Finding the pressure that gives NbC (rock salt) a specified volume per atom

For NbC (rock salt), the pressure is sought at which the volume per atom equals 11.31 Å³ within a tolerance of 0.01 Å³. The calculations are done with RPBE in GPAW 26.7.0. Calculations can be carried out only at the following settings: 0, 1.5, 3 and 4.5 GPa.

The search begins at 3 GPa, where the result is 11.26 Å³.

It is known that pressure lowers the volume per atom. As the value so far is too low, the next setting lies on the side this indicates, and the run at 1.5 GPa gives 11.31 Å³. The result agrees with the target of 11.31 Å³ within the tolerance, so the search is complete after two runs.